For VSnSe2S2 (P3m1), the biaxial strain in the (0001) plane is to be found at which the mean nearest-neighbour distance equals 2.5447 Å within 0.0010 Å. To this end, a series of calculations is performed in VASP 6.6.1 with rev-vdW-DF2. Runs were possible at -1.6, -0.8, 0, +0.8 and +1.6 % only, and the discussion below is confined to these settings.

A first run is made at 0 %, yielding 2.5311 Å. At +1.6 %, the calculation gives 2.5445 Å. This setting was selected because the preceding value was too low and because stretching a crystal usually moves its atoms apart. This lies within the tolerance, and the search therefore ends after two runs.